Question: at what thickness of a film with (100) faces is the surface energy of NbAs2 (C2/m) equal to 1.670 J/m², within 0.002 J/m²? Method: PBEsol calculations with GPAW. Keep in mind that runs can be done at 4.1, 8.1, 12.2 and 16.3 Å and nowhere in between.

The search begins at 8.1 Å, which gives 1.619 J/m².
The value is too low. With only one run we cannot yet tell which direction raises it, so a second run follows at 16.3 Å: 1.671 J/m².
This is within the tolerance, so the search stops here.